We search for the biaxial strain in the (001) plane that brings the mean nearest-neighbour distance of Ga3AlAs4 (Pm) to 2.468 Å, within 0.002 Å, using PET-OMAD-S calculations in UPET 0.3.1. Runs can be made at -1, 0, +1 and +2 % and at no other settings.

Starting at 0 %, the result is 2.451 Å. The result so far is too low. The search continues on the side indicated by the fact that stretching a crystal usually moves its atoms apart, with +2 % giving 2.469 Å. With the target of 2.468 Å met within tolerance, no further run is needed. The search took two runs. An interpolation between runs gives about +1.89 % for exactly 2.468 Å.